At which pressure does the lattice parameter c of H4C8N (P-1) reach 8.676 Å, to within 0.020 Å? Calculations with r2SCAN+D3(BJ) in the unnamed plane-wave code are used to find out. Runs are possible at 0, 2, 3 and 4 GPa and at no other settings.

A first calculation at 0 GPa yields 9.013 Å. The value so far is too high. Since pressure usually shortens the lattice parameters, the next setting to try is 3 GPa, which gives 8.727 Å. A linear estimate from the last two runs puts the target at roughly 3.5 GPa. We therefore run at 4 GPa, the closest available setting, and obtain 8.674 Å. That is close enough to the target to count, and the search ends here.